Search among films with (11-20) faces for a target ionisation energy

Among 13 films with (11-20) faces, one with an ionisation energy of 5.77 eV, within 0.07 eV, is sought. The ionisation energy is calculated for one candidate after another with PBEsol in GPAW 26.7.0. Relaxation of the structures had been carried out beforehand with PBE. For each candidate, the band gap from earlier calculations is shown in the table.

```json
[
  {"candidate": "AlBPN(11-20)", "crystal structure": "P3m1", "film": "9.5 Å", "band gap (eV)": 1.57},
  {"candidate": "MnCdSe2(11-20)", "crystal structure": "R3m", "film": "6.4 Å", "band gap (eV)": 0.33},
  {"candidate": "Zn4TeSe2S(11-20)", "crystal structure": "P3m1", "film": "6.1 Å", "band gap (eV)": 2.12},
  {"candidate": "AlN(11-20)", "crystal structure": "wurtzite", "film": "6.3 Å", "band gap (eV)": 2.76},
  {"candidate": "RbLuSe2(11-20)", "crystal structure": "R-3m", "film": "8.3 Å", "band gap (eV)": 2.09},
  {"candidate": "InN(11-20)", "crystal structure": "–", "film": "7 Å, In at the surface", "band gap (eV)": 0.52},
  {"candidate": "NaBiF4(11-20)", "crystal structure": "R-3m", "film": "4.1 Å", "band gap (eV)": 4.34},
  {"candidate": "GaInBiAs(11-20)", "crystal structure": "R3m", "film": "8.9 Å", "band gap (eV)": 0.55},
  {"candidate": "Cd2SeS(11-20)", "crystal structure": "R-3m", "film": "4.0 Å", "band gap (eV)": 1.07},
  {"candidate": "HgZnTe2(11-20)", "crystal structure": "P3m1", "film": "9.0 Å", "band gap (eV)": 1.21},
  {"candidate": "Al5Ga2N7(11-20)", "crystal structure": "–", "film": "11 Å, Ga at the surface", "band gap (eV)": 2.59},
  {"candidate": "Cd2Hg2SeS3(11-20)", "crystal structure": "P3m1", "film": "6.4 Å", "band gap (eV)": 1.58},
  {"candidate": "Si2GeSn(11-20)", "crystal structure": "P3m1", "film": "8.2 Å, H-capped", "band gap (eV)": 1.24}
]
```

Earlier results for films with (11-20) faces indicate that a larger band gap mostly comes with a higher ionisation energy, and the candidates are chosen with this in mind.

The search starts with GaInBiAs(11-20), giving 4.37 eV.

The result falls short of the target, and a candidate with a larger band gap is therefore chosen, namely Al5Ga2N7(11-20) (2.59 eV). It yields 6.11 eV.

Linear estimation from the last two results gives a band gap of about 2.19 eV. The nearest remaining candidate, Zn4TeSe2S(11-20) (2.12 eV), is calculated and gives 5.77 eV.

The target is met by this crystal, so no further candidates are examined.